**Finding a crystal with a target defect formation energy among oxygen vacancies**

We screen 15 oxygen vacancies for a defect formation energy of 5.1 eV, allowing 0.2 eV, with sequential PBEsol calculations in VASP. We list the maximum shift of a host atom of all candidates, taken from earlier calculations, in the table below.

| candidate | crystal structure | defect | max. shift of a host atom (Å) |
|---|---|---|---|
| Zr4Al2CO | P-3m1 | O vacancy, cell of 31 atoms | 0.03 |
| LaYTa2O8 | C2 | O vacancy (site 1 of 4), cell of 23 atoms | 0.17 |
| Ba2ZrTiO6 | Amm2 | O vacancy (next to 1 Ti), cell of 29 atoms | 0.36 |
| TiO2 | P6_422 | O vacancy, cell of 26 atoms | 0.34 |
| Ba2LaTlCu2O7 | Pmm2 | O vacancy (site 4 of 4), cell of 25 atoms | 0.65 |
| Ba3HfNb2O9 | P4/mmm | O vacancy (site 4 of 4), cell of 29 atoms | 0.03 |
| KPH2SO3 | Cm | O vacancy (next to 1 H), cell of 31 atoms | 0.99 |
| BaSnO3 | P4/mmm | O vacancy (site 1 of 2), −3% biaxial strain in the (001) plane, cell of 29 atoms | 0.22 |
| Zn5CdO6 | R3 | O vacancy (site 2 of 4), cell of 23 atoms | 0.45 |
| CaCO3 | R-3c | O vacancy, cell of 29 atoms | 0.33 |
| Zr2SiGeO8 | P-4m2 | O vacancy (next to 1 Ge and 1 Zr), cell of 23 atoms | 0.41 |
| ZrHfO4 | P-4m2 | O vacancy (next to 2 Hf), cell of 23 atoms | 0.08 |
| Ta2CoO6 | P4_2/mnm | O vacancy (site 1 of 2), cell of 35 atoms | 0.37 |
| Na3SbO3 | I-43m | O vacancy, cell of 27 atoms | 0.23 |
| CaSeO4 | I4_1/a | O vacancy, cell of 23 atoms | 0.21 |

The choice of candidates follows a trend seen in earlier results for oxygen vacancies. In these, a larger maximum shift of a host atom usually comes with a lower defect formation energy.

The O vacancy in Ba3HfNb2O9 comes first, with a calculated defect formation energy of 6.7 eV. The value exceeds the target. We therefore choose the O vacancy in CaCO3, whose maximum shift of a host atom is larger at 0.33 Å, and obtain 5.0 eV. With this result inside the tolerance, the search identifies this crystal and concludes after two runs.